### Tuning the strain normal to the plane of W3MoSi8 (P2/m) by biaxial strain in the (010) plane

For W3MoSi8 (P2/m), the aim is a strain normal to the plane of 0.77 % within 0.10 %, reached by varying the biaxial strain in the (010) plane. The runs use r2SCAN in VASP. Runs can be carried out at -3, -1.5, +1.5 and +3 %, and at no other setting.

The opening run is made at -1.5 % and gives 0.51 %.

Physical reasoning fixes the next step. The present value is too low, and a crystal that is stretched in a plane usually gets thinner across it, so the search continues with -3 %, giving 1.02 %.

No setting in the available range achieves the target of 0.77 % within the tolerance. The results for -3 % and -1.5 %, which are neighbours, lie on either side of it. The nearer of the two is -3 %, at 1.02 %, and a straight line through both results crosses the target at approximately -2.3 %.